This search asks which biaxial strain in the (100) plane gives Si2GeO6 (C222) a band gap of 4.584 eV, with a tolerance of 0.010 eV. The answer comes from a series of calculations with PBEsol in VASP. Only -1, 0, +1 and +2 % are available as settings for the runs, and any answer must be chosen from among them.

At +2 %, the starting point of the search, the result is 4.347 eV. Since the first run sat at the edge of the available settings and its value was too low, all remaining candidates lie on one side. Of these, 0 % comes next, and it gives 4.588 eV. The result lies within the tolerance, which means the search is finished. Reaching 4.584 eV took two runs. By interpolating between our results, we find that exactly 4.584 eV corresponds to about +0.03 %.